To find where the mean nearest-neighbour distance of LiNbO3 (R-3) equals 1.921 Å within 0.002 Å, we vary the pressure and calculate each setting with PBEsol in Quantum ESPRESSO. We compute this quantity only at 0, 4, 8 and 12 GPa.

We start at 0 GPa and obtain 1.937 Å.

So far the value is too high. The known trend that pressure usually brings the atoms closer together points toward 8 GPa, and the run there produces 1.909 Å.

A linear estimate from the last two runs puts the target near 4.6 GPa, so we run at 4 GPa, the closest available setting, and obtain 1.922 Å.

This result lies within the tolerance, and the search ends.

The runs appear below in the sequence in which we performed them.

```
pressure (GPa)  mean nearest-neighbour distance (Å)
0                                             1.937
8                                             1.909
4                                             1.922
```